This example shows how to search for the biaxial strain in the (001) plane that brings the volume per atom of HfTi3C2N2 (Pmmm) to 10.312 Å³, within 0.020 Å³. Each run is an r2SCAN calculation in VASP. We are limited to a fixed set of settings here, namely -1, -0.5, 0, +0.5 and +1 %, so no other values can be chosen.

Starting at 0 %, we obtain 10.451 Å³. So far the value is too high. Since stretching a crystal usually gives it more volume, the next setting to try is -0.5 %, which gives 10.376 Å³. The last two runs define a straight line, which crosses the target near -0.93 %. The closest setting on offer is -1 %. It gives 10.300 Å³. This is within the tolerance, so the search ends here.